We are given 12 crystals that contain selenium and need one with an effective electron mass of 0.784 mₑ, to within 0.030 mₑ. Candidates are calculated one by one using GLLB-SC in GPAW. All geometries come from an earlier relaxation with PBE.

From earlier calculations we already have the minimum direct gap for every candidate:

| candidate | minimum direct gap (eV) |
|---|---|
| Zn2CdSe2S (Cm) | 1.94 |
| Mg2Hg2TeSe3 (Cm) | 1.03 |
| GePSe3 (P2_1/c) | 2.62 |
| Sb4Te5Se (Cm) | 0.60 |
| Zn3CdSe4 (Pmm2) | 1.76 |
| CdPbSeS (P3m1) | 2.30 |
| NaLi2TiCuSe4 (P-42m) | 3.10 |
| Zn3Pb3TeSe3S2 (P31m) | 2.15 |
| MgGeSe2 (P3m1) | 0.93 |
| MgZnSeS (Pmm2) | 3.59 |
| In2SeS (Pmn2_1) | 2.39 |
| Zn3SeS2 (P3m1) | 2.56 |

Earlier results for crystals that contain selenium show that those with a larger minimum direct gap mostly have a larger effective electron mass. This guides the choice of the next candidate. Starting with Mg2Hg2TeSe3, the calculation gives an effective electron mass of 0.134 mₑ. As the value falls short of the target, the next candidate should have a larger minimum direct gap. This is GePSe3, at 2.62 eV, which gives 0.791 mₑ. With this crystal the search ends after two runs.